**On the pressure needed for a given minimum direct gap in Cs2TiCl6 (Fm-3m)**

For Cs2TiCl6 (Fm-3m), the aim is a minimum direct gap of 3.587 eV, within 0.006 eV, and the pressure needed for it is sought through calculations with HSE06 in VASP 6.6.1. The crystal structures had been relaxed with r2SCAN before these calculations. Runs could be performed at 0, 2, 4 and 6 GPa and at no other settings.

To begin with, a run at 0 GPa gives 3.630 eV. With the first run placed at the extreme end of the range and its result too high, the search could only move in one direction. 2 GPa was therefore tried next, giving 3.586 eV. The result falls within the tolerance, which concluded the search.